**Which of the crystals of space group I2_12_12_1 reaches a wanted volume per atom**

Using PBE in the unnamed plane-wave code, I calculate the volume per atom of 12 crystals of space group I2_12_12_1 one at a time until one gives 33.03 Å³ within 0.30 Å³. For all candidates, the mean atomic mass is known in advance:

| candidate | mean atomic mass (u) |
|---|---|
| ZnSnSbP | 84.2 |
| In2SbAs | 106.6 |
| Al4AsP3 | 34.5 |
| V2CoNiSiGe | 53.4 |
| GaAgAsCl | 72.0 |
| InCuPI | 84.1 |
| GaCuAsCl | 60.9 |
| AlGaAsP | 50.7 |
| Si3Ge4Sn | 61.7 |
| GaInSbAs | 95.3 |
| In4AsP3 | 78.4 |
| GaAuAsCl | 94.3 |

I chose candidates with this in mind: among crystals of space group I2_12_12_1, earlier results show that the volume per atom is mostly larger where the mean atomic mass is higher. For V2CoNiSiGe, the first candidate, I get 13.85 Å³. The last result falls short, so I turn to In2SbAs, whose mean atomic mass of 106.6 u is higher. This gives 32.89 Å³. This is the crystal I was looking for.